Our task is to find, among 11 films that contain mercury, a crystal whose band gap is 2.61 eV, within 0.08 eV. We use PBEsol in VASP and calculate one candidate after another.

The table below lists the mean nearest-neighbour distance for each candidate, taken from earlier calculations.

```
candidate,crystal structure,film,mean nearest-neighbour distance (Å)
HgPtSn(110),half-Heusler,11.3 Å,2.75
MgHg4S5(100),I-4m2,4.1 Å,2.44
Zn2HgTe2Se(100),Imm2,8.6 Å,2.54
MgCd2HgSe4(010),Cm,8.6 Å,2.57
ZnCdHgS3(11-20),P3m1,4.0 Å,2.35
KHgS(001),C2/m,7.1 Å,2.81
Hg5Te4S(100),Imm2,4.5 Å,2.64
HgCdTe2(11-20),R3m,4.6 Å,2.74
La3Ga4Hg2(11-20),–,"8 Å, Ga at the surface",3.00
CdHgTeS(11-20),–,"8 Å, Te at the surface",2.57
Be3HgSe2S2(11-20),R3m,3.6 Å,2.12
```

To choose well, we use what earlier results show for films that contain mercury, namely that a larger mean nearest-neighbour distance mostly comes with a smaller band gap.

For Hg5Te4S(100), the first one we try, the band gap is 1.30 eV.

Too low. So we look for a smaller mean nearest-neighbour distance and choose ZnCdHgS3(11-20), at 2.35 Å. Its result is 1.93 eV.

We are below the target, which points to a smaller mean nearest-neighbour distance. The next candidate is Be3HgSe2S2(11-20), with a mean nearest-neighbour distance of 2.12 Å, and it gives 2.64 eV.

We have found our crystal, so the search is finished.